Which of the 16 crystals that contain indium has a formation energy of -0.511 eV/atom, give or take 0.060 eV/atom? I checked one candidate at a time with LDA calculations in CP2K. Earlier calculations already give the volume per atom of every candidate, listed below.

<table>
<tr><th>candidate</th><th>structure</th><th>volume per atom (Å³)</th></tr>
<tr><td>AlInCu2Sn2O8</td><td>C2/m</td><td>11.6</td></tr>
<tr><td>Ga5InSb3P3</td><td>Cm</td><td>24.4</td></tr>
<tr><td>GaInCu2O4</td><td>R-3m</td><td>12.1</td></tr>
<tr><td>In2SbP</td><td>R-3m</td><td>23.4</td></tr>
<tr><td>In3Sb2P</td><td>Imm2</td><td>30.5</td></tr>
<tr><td>GaInTe2</td><td>P4/mmm</td><td>26.6</td></tr>
<tr><td>AlInPI</td><td>P4mm</td><td>25.9</td></tr>
<tr><td>InTlSb4</td><td>P6/mmm</td><td>27.0</td></tr>
<tr><td>In4SbAsN2</td><td>P3m1</td><td>22.0</td></tr>
<tr><td>GaInS3</td><td>R3c</td><td>19.5</td></tr>
<tr><td>InAgSe2</td><td>P-4m2</td><td>26.7</td></tr>
<tr><td>Al2GaInSb2As2</td><td>Pm</td><td>26.4</td></tr>
<tr><td>AlIn3Cu4O8</td><td>C2/m</td><td>12.5</td></tr>
<tr><td>InBP2</td><td>R3m</td><td>17.6</td></tr>
<tr><td>Ga4InSbN4</td><td>R3m</td><td>14.9</td></tr>
<tr><td>Ga2In2Sb3P</td><td>Amm2</td><td>28.5</td></tr>
</table>

Among crystals that contain indium, a larger volume per atom has mostly gone with a higher formation energy in earlier results. That steered which candidate I picked next.

1. First up was In4SbAsN2, with a result of 0.104 eV/atom.
2. The value was above the target. Going to a smaller volume per atom meant Ga4InSbN4, at 14.9 Å³, which gave -0.362 eV/atom.
3. Going by a straight line through the last two results, a volume per atom of about 12.6 Å³ should hit the target. That made AlIn3Cu4O8, with 12.5 Å³, the next choice, and it gave -1.510 eV/atom.

The search has come to an end without a match. Going by the results so far and the rule that guided the search, the crystal we want should have a volume per atom between 12.5 Å³ and 14.9 Å³, but none of the untried candidates falls in that range. The closest I got was Ga4InSbN4, at -0.362 eV/atom.